The search seeks, among 11 crystals that contain oxygen, one with a Fermi velocity of 4.988 ×10⁵ m/s to within 0.100 ×10⁵ m/s, calculating each candidate in turn with r2SCAN in VASP. All structures are those obtained by prior relaxation with rev-vdW-DF2.

Each candidate's mean atomic mass, known in advance, is given below.

```
candidate        mean atomic mass (u)
CuO (P4/nmm)                     39.8
TlAuO2 (P4mm)                   108.3
CuO (wurtzite)                   39.8
CuSnO2 (Pm)                      53.6
IrSO (P3m1)                      80.1
ZnCuO2 (P4mm)                    40.2
InAuO2 (P4mm)                    85.9
YAuO2 (P4mm)                     79.5
CsGaO2 (P4/mmm)                  58.7
GaAuO2 (P4mm)                    74.7
MgCuO2 (P4mm)                    30.0
```

Candidates are selected according to a trend among crystals that contain oxygen: earlier results show that a higher mean atomic mass mostly goes with a lower Fermi velocity. Calculation begins with CuSnO2, whose Fermi velocity is 3.994 ×10⁵ m/s. Since the value is too low, CuO (P4/nmm) follows, with its lower mean atomic mass of 39.8 u. The result is 5.036 ×10⁵ m/s. It is thus the crystal sought, found after two runs.